This entry determines the pressure at which Sn9Pb (C2) attains a density of 7.58 g/cm³, within a tolerance of 0.03 g/cm³. The calculations use PBE+D3(BJ) and were run in CP2K. The available settings are restricted to 0, 1, 2 and 4 GPa, and no intermediate values can be computed.

Starting at 0 GPa, one obtains 7.45 g/cm³. At this stage the result is too low. It is known that pressure raises the density, and the search therefore moves to 1 GPa, where the value is 7.59 g/cm³. The deviation from the target is within the tolerance, and the search ends here.